### Screening crystals of space group R-3m that contain carbon by product of resistivity and mean free path

We search 12 crystals of space group R-3m that contain carbon for a product of resistivity and mean free path of 18.2 ×10⁻¹⁶ Ω m². The tolerance is 0.2 ×10⁻¹⁶ Ω m². Candidates are calculated one at a time with PBEsol in the unnamed code. Earlier calculations give the volume per atom of each candidate. The table lists these values.

<table>
<tr><th>candidate</th><th>volume per atom (Å³)</th></tr>
<tr><td>Hf2PC</td><td>14.7</td></tr>
<tr><td>VMoC2</td><td>9.5</td></tr>
<tr><td>ZrVC2</td><td>10.6</td></tr>
<tr><td>Zr2C</td><td>16.8</td></tr>
<tr><td>Hf2C</td><td>15.9</td></tr>
<tr><td>TaSiC2</td><td>9.7</td></tr>
<tr><td>TiVC2</td><td>9.3</td></tr>
<tr><td>Ti2AsC</td><td>13.1</td></tr>
<tr><td>Ta3C2</td><td>12.5</td></tr>
<tr><td>HfNbC2</td><td>11.6</td></tr>
<tr><td>La2C</td><td>26.6</td></tr>
<tr><td>Nb2GaC</td><td>14.3</td></tr>
</table>

Earlier results for crystals of space group R-3m that contain carbon show a trend. Those with a larger volume per atom mostly have a larger product of resistivity and mean free path. We use this to guide the choice.

1. We calculate Ti2AsC first. Its product of resistivity and mean free path is 8.9 ×10⁻¹⁶ Ω m².
2. Too low. The next choice is La2C, whose volume per atom is larger, at 26.6 Å³. Its result is 18.2 ×10⁻¹⁶ Ω m².

The target is met by La2C, at 18.2 ×10⁻¹⁶ Ω m². This took two runs.